Here the search runs over 11 crystals that contain indium: the aim is a shear modulus of 26.78 GPa, within 3.00 GPa, and each candidate is calculated on its own with PBE in the unnamed code.

The mean nearest-neighbour distance of every candidate is known from earlier calculations and is listed here.

| candidate | structure | mean nearest-neighbour distance (Å) |
|---|---|---|
| GaInN2 | P-4m2 | 2.04 |
| Ga3In2As5 | C2 | 2.53 |
| AlGaIn2Sb4 | P3m1 | 2.76 |
| In2CdO4 | spinel | 2.22 |
| Al3GaIn4O12 | R3 | 1.96 |
| InW3 | Fm-3m | 2.81 |
| AlGaIn2O6 | P-6m2 | 1.98 |
| In3Sb2As | I-4m2 | 2.79 |
| Y2ScInN4 | I4/mmm | 2.33 |
| GaInO3 | R3m | 2.01 |
| InAg3 | Cu3Au type | 3.00 |

Looking at earlier results for crystals that contain indium, a larger mean nearest-neighbour distance generally comes with a lower shear modulus. This trend, limited to crystals that contain indium, shapes the search.

The first candidate is Y2ScInN4, with a shear modulus of 110.32 GPa.

Too high, so we turn to a larger mean nearest-neighbour distance, choosing InAg3 (3.00 Å), which gives 20.60 GPa.

That is too low, so the next candidate should have a smaller mean nearest-neighbour distance: InW3, with 2.81 Å. It gives 48.15 GPa.

The search ends here without a match. Judging by the results so far and the rule that steered the search, the crystal we are after should have a mean nearest-neighbour distance between 2.81 Å and 3.00 Å, yet none of the candidates still untried falls in that window. The nearest result came from InAg3, at 20.60 GPa.